## The minimum direct gap of CdS (zinc blende) as a function of thickness of a film with (110) faces

We searched for the thickness of a film with (110) faces that brought the minimum direct gap of CdS (zinc blende) to 1.63 eV, to within 0.04 eV, using WC calculations in SIESTA. Only a fixed set of settings was available for the simulations: 4.1, 8.3, 12.4 and 16.5 Å.

The first run, at 4.1 Å, gave 2.33 eV. The first run had used the setting at one end of the range, and its value came out too high. That left only settings on one side, so the next run used 8.3 Å, which gave 1.85 eV. That step went the right way but not far enough, so the next run was at 12.4 Å, further on. It gave 1.64 eV. With that, the target of 1.63 eV was met, and the search stopped.